# Finding the pressure that gives MnTe (NiAs type) a wanted density

At which pressure does the density of MnTe (NiAs type) reach 8.254 g/cm³, within 0.060 g/cm³? This is answered with PBEsol calculations in GPAW 26.7.0. Possible runs are restricted to the settings 0, 2, 4 and 6 GPa.

The first run, at 0 GPa, gives 7.172 g/cm³. Current value: too low. Because pressure raises the density, the search moves toward 4 GPa. Result: 7.962 g/cm³.

A straight line through the last two runs reaches the target at about 5.5 GPa. The nearest available setting is 6 GPa, which gives 8.285 g/cm³. This is within the tolerance, so the search stops here.

Below is the full list of runs, in the same order as they were made.

<table>
<tr><th>pressure (GPa)</th><th>density (g/cm³)</th></tr>
<tr><td>0</td><td>7.172</td></tr>
<tr><td>4</td><td>7.962</td></tr>
<tr><td>6</td><td>8.285</td></tr>
</table>